# Lattice parameter a as a selection criterion for crystals with the zinc-blende structure

Problem: from 8 crystals with the zinc-blende structure, find a crystal with a lattice parameter a of 5.0197 Å (tolerance 0.0900 Å). The lattice parameter a is computed with PET-OMAD-S in UPET for one candidate at a time.

For all candidates the mean atomic mass is known in advance:

| candidate | mean atomic mass (u) |
|---|---|
| CoN | 36.5 |
| PtGe | 133.9 |
| MoC | 54.0 |
| HfC | 95.3 |
| BAs | 42.9 |
| BiSb | 165.4 |
| TiN | 30.9 |
| LaAs | 106.9 |

Among crystals with the zinc-blende structure, earlier results show a common trend: the higher the mean atomic mass, the larger the lattice parameter a, in most cases. This trend directs the search.

The first candidate is BiSb. Its lattice parameter a comes out as 7.0153 Å.

The result is above the target. The next candidate should have a lower mean atomic mass, and HfC (mean atomic mass 95.3 u) gives 5.0001 Å.

This crystal is the one sought, and the search ends.